A crystal with a volume per atom of 21.4 Å³, within 0.4 Å³, was searched for among 12 crystals of space group P4/mmm. To this end, the volume per atom was computed with UPET, using PET-MAD-S 1.6, for one candidate at a time. Values of the mean atomic mass, available for all candidates beforehand, are collected below.

\begin{tabular}{lr}
\hline
candidate & mean atomic mass (u) \\
\hline
Cr2MoO9 & 29 \\
TiNbAl6 & 38 \\
Zr2TiAl & 64 \\
TiAl2W & 71 \\
CuPt2W & 159 \\
SrCaHf2O6 & 58 \\
TaNbAl6 & 54 \\
GaPb2SbO6 & 70 \\
CaSnSe2 & 79 \\
CaCuO2 & 34 \\
TiVC2 & 31 \\
Zn3CdTe2S2 & 78 \\
\hline
\end{tabular}

Earlier results for crystals of space group P4/mmm show that those with a higher mean atomic mass mostly have a larger volume per atom. This trend was used to guide the choice of candidates. The calculation for TiVC2, chosen as the first candidate, yielded 9.6 Å³. The result lay below the target. Accordingly, a candidate with a higher mean atomic mass was selected, namely CaSnSe2 (79 u), which gave 26.8 Å³. Fitting a straight line to the last two results pointed to a mean atomic mass of about 64 u. Next was Zr2TiAl, with 64 u, the nearest available. Result: 20.0 Å³. According to a linear estimate, the target corresponded to a mean atomic mass of about 67 u. The next candidate was GaPb2SbO6 (70 u), which gave 12.6 Å³. The value for GaPb2SbO6 runs against the assumed trend and lies further from the target, which shows that more than the mean atomic mass is involved. Further candidates were considered. Since the value fell short of the target, Zn3CdTe2S2, with a higher mean atomic mass of 78 u, was calculated next, yielding 21.4 Å³. With this value, the crystal sought was found, and no further candidates were examined.